Which of 14 crystals that contain lead has a mean nearest-neighbour distance of 3.386 Å, within 0.050 Å? The mean nearest-neighbour distance is calculated with PBE in SIESTA 5.4.2, one candidate at a time.

For each candidate, the mean atomic mass is already available:

| candidate | mean atomic mass (u) |
|---|---|
| La5Pb3 (P6_3/mcm) | 165 |
| HfAl2PbO6 (P-3m1) | 54 |
| ZrTiPb2O6 (I4/m) | 65 |
| Zn3PbTeSe2S (Pm) | 90 |
| Ca4MgGe4Pb3 (P-43m) | 91 |
| Ca2PbO4 (Pbam) | 50 |
| Zr2Pb2P3Cl3 (P-6m2) | 80 |
| LaPb3 (Cu3Au type) | 190 |
| Pb2BiPS6 (C2/m) | 85 |
| La2SnPbO6 (R-3) | 70 |
| Ge2Pb5C3 (R3m) | 122 |
| RuSnPb2O6 (I4/m) | 73 |
| TiNbPb2O6 (P4/mmm) | 65 |
| CaCd2PbO4 (P4/mmm) | 67 |

Previous results for crystals that contain lead suggest a link: a higher mean atomic mass mostly comes with a larger mean nearest-neighbour distance. The choice of candidates follows this. The first calculation, for Zr2Pb2P3Cl3, gives 2.724 Å. That is too low, so the next candidate has a higher mean atomic mass: Ge2Pb5C3, with 122 u. It gives 2.516 Å. Contrary to the rule of thumb, Ge2Pb5C3 takes the value away from the target. So the mean atomic mass does not settle everything. The search proceeds. Since the value is too low, LaPb3 is chosen next for its higher mean atomic mass, 190 u. It gives 3.531 Å. The last two results, on a straight line, point to a mean atomic mass of about 180 u. Among those left, La5Pb3 is closest with 165 u. Its result is 3.351 Å. This crystal is the one that was looked for, and the search ends after four runs.